In this exercise, we search 11 crystals of four elements for one with a formation energy of −0.2856 eV/atom, to within 0.0700 eV/atom. Each candidate is calculated separately with PBE in Quantum ESPRESSO. Before starting, here is the mean atomic mass of every candidate:

| candidate | structure | mean atomic mass (u) |
|---|---|---|
| ScGa2In3N6 | P3m1 | 51.08 |
| ZnGeSnO4 | Pmma | 45.82 |
| Ta2W2CN3 | P3m1 | 97.95 |
| LiAgGeO3 | Pmm2 | 39.24 |
| FeCoNi9Pt | P3m1 | 69.84 |
| Hf2Si2SO7 | Cm | 46.43 |
| ZrHf2Si2N5 | I4/mmm | 57.44 |
| RbYMo2O6 | P4/mmm | 46.23 |
| Ti2NiIrSi2 | P2_1/m | 67.14 |
| Cd12Te2Se9S | Cm | 97.79 |
| Al3Ga2BiAs4 | R3m | 72.91 |

We pick candidates with one trend in mind. In earlier results for crystals of four elements, a higher mean atomic mass mostly came with a higher formation energy. First we calculate LiAgGeO3 and obtain −1.2745 eV/atom. The result is below the target. We therefore pick a crystal with a higher mean atomic mass, ZrHf2Si2N5 (57.44 u), and get −0.8227 eV/atom. A linear estimate gives a mean atomic mass of about 79.08 u for the target. The nearest remaining candidate is Al3Ga2BiAs4 (72.91 u), which gives −0.3054 eV/atom. We are within the tolerance now, so the search stops here with this crystal after three runs.